Finding the strain along [0001] under uniaxial stress at which YGa2 (P6/mmm) reaches a set Fermi velocity

Using PBEsol in GPAW 26.7.0, runs at several settings of strain along [0001] under uniaxial stress are made until the Fermi velocity of YGa2 (P6/mmm) lies within 0.04 ×10⁵ m/s of 6.37 ×10⁵ m/s. Results can be obtained for -3, -1.5, 0, +1.5 and +3 %, and for no other settings.

A first calculation at 0 % yields 6.05 ×10⁵ m/s. Since the value is too low and a single run gives no direction, a second run follows at −1.5 %, with 5.73 ×10⁵ m/s. From the last two runs, a linear estimate gives about +1.5 %. Of the settings available, +1.5 % is nearest: 6.39 ×10⁵ m/s. Since this lies within the tolerance of the target value, no further runs are needed.